**Setting the density of TaNbO5 (Pm) by biaxial strain in the (001) plane**

The target is a density of 5.77 g/cm³ for TaNbO5 (Pm), within 0.02 g/cm³. I varied the biaxial strain in the (001) plane and calculated each setting with PET-OMat-S in UPET. At the moment the only settings I can compute are 0, +1, +2 and +3 %.

Starting at 0 %, I got 5.88 g/cm³. The current value is too high. The relevant fact here is that stretching a crystal usually lowers its density. Following it, the next setting is +2 %. That run gives 5.72 g/cm³.

A linear estimate through the last two runs points to about +1.4 %. +1 % is the nearest setting available, and it gives 5.80 g/cm³. The target of 5.77 g/cm³ lies between the results for +1 % and +2 %. These two are neighbouring settings. Neither result is within the tolerance. The closer one is +1 %, with 5.80 g/cm³. A straight line between the two results would reach the target at about +1.4 %.